The target is a mean nearest-neighbour distance of 2.145 Å for HfTi2N3 (C2/m), to within 0.003 Å. The setting varied is biaxial strain in the (001) plane, and each run uses PET-OMat-S in UPET. The data cover the settings -3, -1.5, 0, +1.5 and +3 % and no others.

Starting at -1.5 % yields 2.116 Å. At this point the value is too low. From physics, stretching a crystal usually moves its atoms apart, so +1.5 % comes next, with a result of 2.144 Å. The search is complete after two runs, since the result lies within the tolerance.